Aim: find the pressure at which In2Ge2O7 (C2/m) has a lattice parameter c of 4.893 Å, within 0.003 Å, using r2SCAN in VASP 6.6.1. The only available settings are 0, 1.5, 3 and 6 GPa.

At 0 GPa, the first run gives 4.955 Å. Pressure usually shortens the lattice parameters. With the current value too high, the next setting is 1.5 GPa, which yields 4.939 Å.

The linear estimate from the last two runs is about 5.8 GPa, so the next run is at 6 GPa, the nearest setting: 4.895 Å. The target, 4.893 Å, is reached within tolerance, so the search ends here after three runs.